# Searching indium-doped crystals for a target maximum gap near the Fermi level

This search covers 9 indium-doped crystals. The goal is a maximum gap near the Fermi level of 0.894 eV within 0.090 eV, and candidates are calculated one after another using PBE in VASP.

Previous calculations provide the distance to the site's neighbours for every candidate:

```
candidate,crystal structure,defect,mean distance to neighbours (Å)
SiPbC2,P-4m2,"In-doped, cell of 32 atoms",2.25
ZnTe,zinc blende,"In-doped, cell of 32 atoms",2.94
Si2GeN4,Pm,"In-doped, cell of 28 atoms",2.04
CdSO4,Pmn2_1,"In-doped, cell of 24 atoms",2.45
MgZn2O3,Cm,"In-doped, cell of 36 atoms",2.12
MgZnO2,R-3m,"In-doped, cell of 28 atoms",2.24
LuNbSi2O8,I-4m2,"In-doped, cell of 48 atoms",2.00
Cd2SeSO8,Pm,"In-doped, cell of 24 atoms",2.29
Y2Hf2O7,Fd-3m,"In-doped, cell of 44 atoms",2.16
```

Earlier results for indium-doped crystals show that those with a larger distance to the site's neighbours mostly have a smaller maximum gap near the Fermi level. We use this to guide the choice of the next candidate.

The first candidate is In-doped Y2Hf2O7, and its maximum gap near the Fermi level comes out at 3.276 eV.

To bring the value down toward the target, we try a larger distance to the site's neighbours. In-doped ZnTe, at 2.94 Å, gives 0.838 eV.

This crystal meets the target of 0.894 eV within the tolerance, so it is the one we were looking for, found after two runs.